For HgSe (wurtzite), the share of Se replaced by S is varied until the lattice parameter c reaches 7.070 Å, within 0.010 Å. Each value comes from PBEsol in GPAW 26.7.0. Runs are restricted to 0, 25, 50, 75 and 100 %, and no other settings can be requested.

We start at 50 % and obtain 6.950 Å.
The result lies below the target. To find the direction, a second run at 100 % follows, giving 6.798 Å.
A linear estimate from the last two points puts the target near 11 %. We run at 0 %, the closest setting, and get 7.102 Å.
The target lies between the results at 0 % and 50 %, so the next run is at 25 %. It gives 7.029 Å.
Between 0 % and 25 % there is no further setting, and the target 7.070 Å lies between their results. Neither is within the tolerance. The closest result is 7.102 Å, from 0 %. Interpolating linearly, the target would be met at about 11 %.